# LiAlO2 (R-3m): locating the pressure that yields a chosen lattice parameter c

This entry records a search for the pressure at which LiAlO2 (R-3m) has a lattice parameter c of 14.1472 Å, to within 0.0300 Å. All runs use PET-OMat-S in UPET 0.3.1. No settings other than 0, 3, 6 and 12 GPa could be computed in this series.

The series began at 12 GPa, with a result of 13.8021 Å. The present result is too low, and because pressure usually shortens the lattice parameters, the appropriate side of the range is clear. The next run, at 6 GPa, returned 14.0232 Å.

According to a linear estimate based on the last two runs, the target lies at about 2.6 GPa. The nearest possible setting is 3 GPa, and it gave 14.1591 Å. The result agrees with the target of 14.1472 Å within the tolerance, so no further runs are needed. The search took three runs.